The question is which of 11 crystals of space group Pm has a Young's modulus of 419.04 GPa, within 10.00 GPa. The Young's modulus is calculated with PET-OMAD-S in UPET, one candidate at a time. The table below lists the volume per atom of every candidate, taken from earlier calculations.

| candidate | volume per atom (Å³) |
|---|---|
| Ge6Sn2TeSe7 | 23.7 |
| Hf4Ti2C3N3 | 11.1 |
| Al2GaInSb4 | 30.3 |
| ScVSiGe | 15.5 |
| ScAl2InN4 | 12.4 |
| Hf5Pt3Si8 | 15.9 |
| WSiC2 | 11.6 |
| Zr5Hf3C2N6 | 11.9 |
| AlGaIn2Sb2As2 | 28.5 |
| Pt4Si3Ge | 15.2 |
| Mg2Zn2Te3S | 27.9 |

Since earlier results for crystals of space group Pm mostly pair a larger volume per atom with a lower Young's modulus, the search is steered accordingly.

The search starts with WSiC2, which gives 230.10 GPa.

This result is too low, so a crystal with a smaller volume per atom is taken next: Hf4Ti2C3N3, with a volume per atom of 11.1 Å³. It gives 412.52 GPa.

The crystal sought is thus found, its value meeting the target of 419.04 GPa within the tolerance.